The aim is to find the strain along [010] under uniaxial stress at which CaLa2TiO6 (P2_1/c) has a transverse strain of 0.26 %, within 0.05 %. The runs were made with PBEsol in VASP. Runs are possible at -1.5, -0.75, +0.75 and +1.5 %, and not at any setting in between.

The search starts at +1.5 %, with a result of -0.50 %. It is known that a crystal that is stretched in one direction usually shrinks across it. As the value obtained so far is too low, the search moves to +0.75 %, and the result there is -0.25 %. A linear estimate from the last two results places the target near -0.78 %, so the next run is at -0.75 %, the closest setting. It gives 0.25 %. This is close enough to the target to fall within the tolerance, and the search finishes with three runs.